Calculations with PBEsol in FLEUR were used to determine the biaxial strain in the (001) plane at which the minimum direct gap of SiO2 (rutile) reaches 5.46 eV, within 0.02 eV. No settings other than -0.8, 0, +0.8 and +1.6 % were considered in the calculations.

The value obtained in the first run, at 0 %, is 5.32 eV.

The result lies below the target. To find the direction, a second run is performed at +1.6 %, which yields 5.07 eV.

The target is estimated at about -0.90 % by a straight line through the two latest runs. The nearest setting that can be used is -0.8 %, and it gives 5.46 eV.

This value lies within the tolerance, so the search was concluded after three runs.

The runs are summarized in the following table in the order in which they were made.

| strain (%) | minimum direct gap (eV) |
|---|---|
| 0 | 5.32 |
| 1.6 | 5.07 |
| -0.8 | 5.46 |